The target for ZrMo3S8 (Imm2) is a volume per atom of 18.68 Å³, within 0.06 Å³. The setting to find is the biaxial strain in the (010) plane, and rev-vdW-DF2 calculations in VASP are used for it. Calculations can be done at -2, -1, 0, +1 and +2 % and at no other setting.

The search begins at +1 %, with a result of 19.00 Å³. So far the result is too high. We know that stretching a crystal usually gives it more volume. That points to -1 %, which gives 18.41 Å³. Drawing a straight line through the last two results gives roughly -0.1 %. The nearest setting we can use is 0 %, and it gives 18.71 Å³. Good enough. The search is finished.